## Finding the strain along [0001] under uniaxial stress at which CaCN2 (R-3m) reaches a target maximum zone-centre phonon frequency without LO shift

We want a maximum zone-centre phonon frequency without LO shift of 2049 cm⁻¹ for CaCN2 (R-3m), within 1 cm⁻¹. The setting to change is the strain along [0001] under uniaxial stress. All runs are PBEsol calculations in Quantum ESPRESSO. The choice is limited to 0, +1.5, +3 and +4.5 %. A run at a setting in between is not possible.

We start at 0 %. The result is 2055 cm⁻¹. The first run already sat at an end of the range and came out too high. So the search can only move in one direction. We try +1.5 % next. It gives 2049 cm⁻¹. The value matches 2049 cm⁻¹ within the tolerance, and no further run is needed.